Calculations with GFN1-xTB in tblite 0.8.0 are used to find the pressure at which the volume per atom of Si7Ge3 (R3m) comes to 21.20 Å³, allowing a deviation of 0.07 Å³. The available settings are restricted to 0, 1.5, 3 and 6 GPa, and no intermediate values can be computed.

Starting at 0 GPa, one obtains 22.57 Å³. The value obtained so far is too high. Since pressure lowers the volume per atom, the next run is made at 3 GPa, which gives 21.83 Å³. On a linear estimate from the preceding two runs, the target should be met near 5.6 GPa. The next run is at 6 GPa, the nearest setting available, and gives 21.22 Å³. The deviation from the target is within the tolerance, and the search ends here.